### Finding the wanted band gap among crystals of space group Cm

Goal: among 10 crystals of space group Cm, one with a band gap of 6.59 eV, within 0.20 eV. The band gap is calculated per candidate with HSE06 in the unnamed plane-wave code. These calculations start from structures relaxed with PBEsol. The following table gives the known mean atomic mass for each candidate.

<table>
<tr><th>candidate</th><th>mean atomic mass (u)</th></tr>
<tr><td>Al2In3SbN4</td><td>57.6</td></tr>
<tr><td>CrNi10W</td><td>68.6</td></tr>
<tr><td>Si7Ge</td><td>33.7</td></tr>
<tr><td>Cr5Te5S3</td><td>76.5</td></tr>
<tr><td>GeSnSb2Te5</td><td>119.2</td></tr>
<tr><td>ScGa2In3N6</td><td>51.1</td></tr>
<tr><td>Sc2SiGeO7</td><td>27.5</td></tr>
<tr><td>LaScTa2O8</td><td>56.1</td></tr>
<tr><td>Al2In4Sb3P3</td><td>81.0</td></tr>
<tr><td>TaCrN2</td><td>65.2</td></tr>
</table>

Within crystals of space group Cm, earlier results show that the band gap is mostly smaller when the mean atomic mass is higher. Candidates are chosen with this in mind. The first candidate is Cr5Te5S3. Its band gap comes out as 0.00 eV. Since the value is below the target, the next choice is Sc2SiGeO7, whose mean atomic mass is lower at 27.5 u. The result is 6.54 eV. The result matches the target of 6.59 eV, so this is the crystal sought. The search ends after two runs.